Among 11 single layers, one with an effective hole mass of 3.86 mₑ to within 0.10 mₑ is sought. Candidates are calculated one after another, using optB88-vdW in CP2K. For each candidate, the band gap from earlier calculations is given in the following table.

| candidate | band gap (eV) |
|---|---|
| HfPtSe2S2 | 0.6 |
| Sc2Te2Se | 0.8 |
| WMoSe4 | 1.4 |
| Hf2SnS6 | 1.1 |
| PbBi2Te4 | 1.1 |
| Pb8Se5S3 | 1.5 |
| PtO2 | 1.7 |
| ZrNCl | 1.9 |
| Pb8SeS7 | 1.7 |
| SnO2 | 2.3 |
| WSe2 | 1.5 |

Within single layers, earlier results associate a larger band gap mostly with a larger effective hole mass, which guides the choice.

Hf2SnS6 is calculated first. Its effective hole mass is 0.43 mₑ. As the result lies below the target, SnO2 is chosen next for its larger band gap of 2.3 eV. It yields 3.80 mₑ. This meets the target: SnO2 gives 3.80 mₑ, after two runs.